I search for the share of S replaced by Te at which the Young's modulus of Pb4SeS3 (Pmmm) comes to 80 GPa, accepting a deviation of 1 GPa. Each run is a PBEsol calculation in CP2K. For the calculations, I am limited to 0, 33.3, 66.7 and 100 %.

I start at 66.7 %, which gives 70 GPa. The result falls short of the target. I do not yet know the direction, so I try 33.3 % next, giving 72 GPa. That moved toward the target but fell short. I continue to 0 % and get 80 GPa. That is close enough to the target of 80 GPa, and I stop.